This search goes through 11 crystals of space group R-3m looking for a density of 9.7 g/cm³, within 0.3 g/cm³. We run EAM in LAMMPS 22 Jul 2025 on one candidate at a time. The mean atomic mass is already known for every candidate and is listed below.

```
candidate,mean atomic mass (u)
Ta2Mo3,129.95
Fe2Pd3,86.19
FeCo2Au4,137.37
Pd4Mo,104.33
Zr2Co3Ni,69.66
Fe5Co4Ni,57.36
TiW3,149.85
Co3Ag2,78.51
Ta7Cu6,126.76
Ni4PdPt,89.38
CoMo3,86.70
```

In earlier results for crystals of space group R-3m, those with a higher mean atomic mass have tended to show a higher density, and we use that to choose the next candidate. The search opens with Ta7Cu6. Its density is 14.1 g/cm³. That is too high, so we moved to a crystal with a lower mean atomic mass: Co3Ag2, at 78.51 u. It gives 9.5 g/cm³. This crystal meets the target of 9.7 g/cm³, which completes the search.